Using Quantum ESPRESSO with PBE+D3(BJ), we search for the biaxial strain in the (110) plane that brings the density of AlP (zinc blende) to 2.38 g/cm³ within 0.01 g/cm³. The accessible settings are restricted to -2.4, -1.2, 0, +1.2 and +2.4 %.

We begin at −1.2 % and obtain 2.42 g/cm³. The current value is too high, and stretching a crystal usually lowers its density. The search therefore moves to 0 %, with 2.38 g/cm³. The result lies within tolerance, so the search stops after two runs.